At what shear strain between [001] and [010] does the mean nearest-neighbour distance of Rh2Ru3 (C2/m) come to 2.6358 Å? A result within 0.0020 Å is accepted, and each run is made with PBE in VASP. It is assumed that runs are possible at 0, +2.25, +4.5 and +6.75 % and at no other settings.

The first run, at 0 %, gives 2.6447 Å.

At the first setting, which lies at one end of those available, the value is too high. It follows that the next candidate is +4.5 %. This run gives 2.6214 Å.

A straight line through the last two runs reaches the target at about +1.7 %. The nearest available setting is +2.25 %, which gives 2.6345 Å.

Since this lies within the tolerance, no further run is needed.